For AlGaBN3 (P3m1), the aim was to find the pressure at which the mean nearest-neighbour distance reaches 1.716 Å, to within 0.001 Å. The calculations were made with PET-MAD-S 1.6 in UPET. As it stands, we can compute results at 0, 2.5, 5, 7.5 and 10 GPa and at no other settings.

The first run, at 0 GPa, gave 1.732 Å. It is known that pressure usually brings the atoms closer together. As the value was too high, the next run used 2.5 GPa, and the result was 1.727 Å. Drawing a straight line through the last two results, one arrives at about 8.0 GPa. The closest setting available is 7.5 GPa, and it gave 1.716 Å. As this is within the tolerance, no further runs were needed. The search took three runs in total.